It is to be determined at which biaxial strain in the (001) plane the minimum direct gap of Si3GeSnPbN8 (Pm) reaches 1.08 eV, within 0.01 eV. This is answered by calculations with PBE in Quantum ESPRESSO. No setting other than -2, -1, 0, +1 and +2 % can be used in a run.

A first calculation at 0 % yields 1.12 eV.
The value obtained so far lies above the target. To determine the direction in which to proceed, a run at +1 % is added, and 1.16 eV is obtained.
The last two runs are joined by a straight line, which meets the target at roughly -1.0 %. A run at -1 %, the nearest available setting, yields 1.08 eV.
This is within the tolerance around the target of 1.08 eV, and the search is ended after three runs.